The target is a transverse strain of -0.33 % for AlGaPN (Pmm2), within 0.04 %. The corresponding strain along [100] under uniaxial stress is located by a sequence of PET-OMAD-S calculations in UPET. The available runs are restricted to -1.5, -0.75, +0.75 and +1.5 %, and no intermediate settings can be computed.

The search begins at -1.5 %, where the value is 0.48 %. The current value is too high. It is known that a crystal that is stretched in one direction usually shrinks across it. The search therefore moves to +0.75 %, which yields -0.17 %.

A linear estimate from the last two runs gives about +1.30 %. Since +1.5 % is the nearest available setting, it is used next, yielding -0.35 %. Since this is within the tolerance, the search terminates here, having required three runs.